For ScZnAlO4 (R3m), we search for the biaxial strain in the (0001) plane that gives a maximum zone-centre phonon frequency without LO shift of 794 cm⁻¹ within 2 cm⁻¹, calculating each setting with rigid-ion Morse in LAMMPS. Keep in mind that calculations are available only at -3, -2, -1 and 0 %, so the answer has to be one of these settings.

Starting at -3 %, we find 828 cm⁻¹. Result of the first run, at an extreme setting: too high. Settings on one side are therefore excluded, and -1 % is run next. It gives 806 cm⁻¹. A linear estimate from the last two points puts the target near +0.1 %. We take the closest setting, 0 %, and obtain 795 cm⁻¹. That is close enough to the target of 794 cm⁻¹, and the search ends after three runs.